## Tuning the strain along a shortest lattice vector under uniaxial stress to reach a chosen ionisation energy for Sn2SeS3 (single layer)

Task: find the strain along a shortest lattice vector under uniaxial stress that gave Sn2SeS3 (single layer) an ionisation energy of 6.766 eV, to within 0.020 eV. The calculations were done with r2SCAN in GPAW 26.7.0. The available settings were 0, +1.5, +3 and +6 %, and no calculations were made between or beyond them.

A first run was made at 0 %. It gave 6.536 eV. With the first run at the end of the available range and its result too low, every remaining candidate lay on one side. We took +1.5 % next and obtained 6.657 eV.

Drawing a straight line through the last two results, we estimated the target at about +2.9 %. We ran at +3 %, the nearest available setting, and obtained 6.766 eV. This was within the tolerance of the target, and the search ended after three runs.

For reference, the runs were tabulated as follows, in the sequence in which they were performed.

```
strain (%),ionisation energy (eV)
0,6.536
1.5,6.657
3,6.766
```